For NaCl (rock salt) I look for the share of Cl replaced by I at which the mean nearest-neighbour distance comes to 2.924 Å, within 0.020 Å, using PBEsol calculations in VASP. I can only run the calculation at 0, 25, 50, 75 and 100 %, so I will restrict the search to these settings.

Starting at 0 %, I find 2.797 Å. Since the first run sat at the edge of the range and fell short, I can only move in one direction. I take 50 % and obtain 3.024 Å.

The linear estimate from the last two runs is about 28 %. The nearest setting I can use is 25 %, and there I obtain 2.928 Å. This is close enough to the target of 2.924 Å, and the search ends after three runs.